Goal for Al3Ag (P4/mmm): find the biaxial strain in the (001) plane at which its density reaches 4.76 g/cm³, within 0.01 g/cm³. We calculate this with PBE in VASP 6.6.1. The available settings are limited to -3, -2, -1 and 0 %, and the answer must be sought among these.

Starting point 0 %, result 4.69 g/cm³.
-2 % is the next setting to try, since the current value is too low and stretching a crystal usually lowers its density. It comes out at 4.83 g/cm³.
Going by a linear estimate, about -1.0 %. The nearest setting is -1 %, giving 4.76 g/cm³.
This falls within the tolerance of the target, and the search ends after three runs.